**Control of electron affinity in ZrSe2 (CdI2 type) by number of layers**

At which number of layers does the electron affinity of ZrSe2 (CdI2 type) come to 5.544 eV, within 0.007 eV? This question is addressed by LDA calculations performed with SIESTA. The geometries used here were obtained from earlier relaxations with PBE+D3(BJ). No settings other than 1, 2, 3 and 5 layers were included in the calculations.

An initial run at 1 layer yields 5.410 eV. The starting setting lay at the end of the available range and produced a value that was too low. Only settings on one side are thus admissible, and 3 layers, tested next, gives 5.510 eV. Moving further in the same direction, to 5 layers, is required, as the last step did not go far enough. The result is 5.543 eV. As this matches 5.544 eV within the tolerance, the procedure is complete after three runs.